**Search over biaxial strain in the (001) plane for a target density of Mg4HfTiO8 (P222_1)**

Calculations with SevenNet at the SevenNet-0 level are used to find the biaxial strain in the (001) plane at which Mg4HfTiO8 (P222_1) has a density of 4.600 g/cm³ ± 0.006 g/cm³. Runs exist for 0, +0.8, +1.6 and +2.4 % only. Other settings are not covered.

A first calculation at 0 % gives 4.649 g/cm³. Value so far: too high. Physically, stretching a crystal usually lowers its density. The search therefore moves to +1.6 %, with the result 4.585 g/cm³.

The target falls between the values obtained at 0 % and +1.6 %, so the next run is at +0.8 %. Result: 4.616 g/cm³. Result: no setting within the tolerance. Neighbouring settings +0.8 % and +1.6 % give values on either side of 4.600 g/cm³. The nearer one is +1.6 %, at 4.585 g/cm³. Interpolating linearly, 4.600 g/cm³ would be reached at about +1.21 %.